To answer at which biaxial strain in the (001) plane the in-plane stress of AlGa3P4 (Amm2) reaches -1.6 GPa within 0.3 GPa, runs with PBE in VASP 6.6.1 are carried out. Only the settings -2, -1, +1 and +2 % were available for the runs.

Starting at +1 %, the calculation gives 1.3 GPa. It is known that more stretching needs more tensile stress. With the present value too high, the next run therefore uses -1 %, which yields -1.4 GPa. This is within the tolerance, so the search ends here.